### Memo: effective electron mass requirement and candidate selection among crystals that contain magnesium

This memo reports a search among 10 crystals that contain magnesium for one with an effective electron mass of 0.28 mₑ, to within 0.01 mₑ. Candidates are calculated one after another with LDA using VASP 6.6.1. Relaxation of the crystal structures had been carried out with PBEsol beforehand.

For each candidate, the minimum direct gap is already known from earlier calculations:

```
candidate,structure,minimum direct gap (eV)
MgZnCd2S4,Pm,1.5
Mg2ZrSiO6,Pmm2,3.2
Mg2ZrGeO6,Pmm2,2.8
MgZnO2,C2/m,2.4
Mg2SiGeO6,R3,4.8
Mg2ZnHgTe4,Cm,0.8
MgHfF6,R-3,7.3
Mg3Zn2O5,R-3m,2.4
Mg2ZnPbTe4,Cm,1.5
MgZnSnO3,P3m1,1.1
```

Earlier results for crystals that contain magnesium show that those with a larger minimum direct gap mostly have a larger effective electron mass. This guides the choice of candidates.

1. A first calculation for MgZnCd2S4 returns 0.16 mₑ.
2. That is too low, so a crystal with a larger minimum direct gap is next: Mg2ZrGeO6, with a minimum direct gap of 2.8 eV. It gives 0.40 mₑ.
3. Next, MgZnO2, picked for its smaller minimum direct gap of 2.4 eV because the last value was too high. It returns 0.28 mₑ.

The crystal meets the requirement, so no further candidates are checked. Total: three runs.